Question: at which biaxial strain in the (001) plane does the mean nearest-neighbour distance of MgTiO3 (C2/m) reach 1.908 Å, within 0.001 Å? We answer this with MACE-MPA-0+D3(BJ) calculations in MACE 0.3.16. Runs are only possible at 0, +1, +2 and +3 %.

The search begins at +2 %, with a result of 1.912 Å. The last result is too high. The relevant physics is that stretching a crystal usually moves its atoms apart. +1 % lies on the side this suggests. Its result is 1.908 Å. This matches 1.908 Å within the tolerance. No further runs are needed.